Our task concerns TiN (rock salt). We look for the biaxial strain in the (001) plane at which its volume per atom is 9.51 Å³, within 0.02 Å³. The calculations use PET-OMat-S and run in UPET. Only the following settings can be chosen for a run: -1.5, -0.75, 0, +0.75 and +1.5 %.

At 0 %, the first calculation yields 9.62 Å³.

The current value is too high. Here the physics helps, since stretching a crystal usually gives it more volume. The next setting is therefore −0.75 %. It gives 9.52 Å³.

The result is close enough to the target of 9.51 Å³. We can stop the search now.